Among 12 crystals that contain tellurium, one with a minimum direct gap of 0.8 eV is sought. The tolerance is 0.1 eV. Calculations run one by one with the unnamed code and r2SCAN.

Earlier calculations provide the formation energy for all candidates. The table gives them.

| candidate | structure | formation energy (eV/atom) |
|---|---|---|
| Mg3Cd2Te3Se2 | Cm | -0.971 |
| YBiTeO2 | I4mm | -2.109 |
| Al2TeSeS | Cc | -0.966 |
| TiZnTeC | R3m | 0.158 |
| Zn2CdHg2Te5 | Imm2 | -0.402 |
| Cd3TeS2 | P3m1 | -0.693 |
| TlAgTe | P4/nmm | -0.252 |
| HgCdTe2 | Pmc2_1 | -0.373 |
| Li3VTe4 | P-43m | -0.742 |
| Na2Cu2TeO6 | C2/m | -1.279 |
| MgZn2HgTe4 | P-4m2 | -0.580 |
| SnPb4Te2S3 | I4mm | -0.524 |

The choice of candidate follows a rule for crystals that contain tellurium. In earlier results, a higher formation energy mostly came with a smaller minimum direct gap.

The first candidate is Mg3Cd2Te3Se2. Its minimum direct gap comes out as 1.9 eV.

This is above the target. The next candidate should have a higher formation energy. The choice is TlAgTe (-0.252 eV/atom), which gives 1.3 eV.

The target is lower. Hence TiZnTeC is tried, whose formation energy is higher at 0.158 eV/atom. Its value is 0.5 eV.

The search ends without a match. The results so far and the rule that guided the search place the wanted formation energy between -0.252 eV/atom and 0.158 eV/atom. No untried candidate has a formation energy in that range. The closest result was that of TiZnTeC, at 0.5 eV.